# Which share of Br replaced by Cl gives LaBr3 (P6_3/m) the wanted mean nearest-neighbour distance

The target was a mean nearest-neighbour distance of 2.9495 Å for LaBr3 (P6_3/m), within 0.0009 Å, reached by varying the share of Br replaced by Cl. The calculations used PET-MAD-S 1.6+D3(BJ) in UPET 0.3.1. Runs were possible only at 0, 16.7, 66.7, 83.3 and 100 %.

The first run, at 66.7 %, gave 2.9718 Å. One run above the target left the direction open, so the next was made at 83.3 %. It gave 2.9497 Å. The tolerance was met at this point, and the search for 2.9495 Å was complete.